**Search over share of Ba replaced by Sr for a target volume per atom of Ba6GaBiO2 (P4/mmm)**

The question addressed is at which share of Ba replaced by Sr the volume per atom of Ba6GaBiO2 (P4/mmm) reaches 29.41 Å³, within 0.30 Å³. This is answered by r2SCAN calculations in the unnamed code. The choice of setting is confined to 0, 16.7, 50, 83.3 and 100 %, as runs cannot be performed anywhere else.

A first run was made at 100 %, giving 27.02 Å³. As the value from the first run, made at the edge of the available settings, was too low, only settings on one side are left to be considered. The run with 83.3 % gives 27.86 Å³.

A linear estimate from the last two runs places the target near 52 %. The closest available setting is 50 %, where 29.55 Å³ was obtained. The value is accepted, since it falls within the tolerance of the target. The search ends after three runs.